## Matching a desired density of states near the Fermi level across films that contain nickel

Among 12 films that contain nickel, we searched for one with a density of states near the Fermi level of 0.492 states/eV per atom, within 0.030 states/eV per atom, calculating one candidate at a time with VASP at the PBE level.

Table entries below give the mean nearest-neighbour distance of each candidate as known from earlier calculations.

```
candidate        crystal structure    film  mean nearest-neighbour distance (Å)
CoNiSi2(001)                  P2_1  13.4 Å                               2.3196
Al3Ni2(0001)                 P-3m1  19.6 Å                               2.4386
AlNiCu2(11-20)                P3m1   8.0 Å                               2.4343
NiSi(100)                     Pnma   5.2 Å                               2.2860
Ni2AuIr(110)                  Pmmm   8.7 Å                               2.5549
BaNi2As2(100)               I4/mmm   8.3 Å                               2.5290
Fe2Co2Ni(001)                 C2/m  10.9 Å                               2.4558
InNi3(111)              Cu3Au type   8.6 Å                               2.5480
Ga2Ni3Sb2(001)                C2/m  10.3 Å                               2.4292
ZrNi(001)                     Cmcm   4.0 Å                               2.4973
ZrHfNiP(010)                P2_1/m   5.4 Å                               2.4563
NiPd2IrGe2(001)              P-4m2  12.9 Å                               2.4990
```

The choice among the candidates is guided by earlier results for films that contain nickel, in which a larger mean nearest-neighbour distance mostly came with a higher density of states near the Fermi level.

Calculated first, Ni2AuIr(110) has a density of states near the Fermi level of 1.475 states/eV per atom. As the result is too high, CoNiSi2(001) was taken next because of its smaller mean nearest-neighbour distance, 2.3196 Å, and it gives 0.494 states/eV per atom. As this value agrees with 0.492 states/eV per atom within the tolerance, this is the crystal sought, and the search ends here.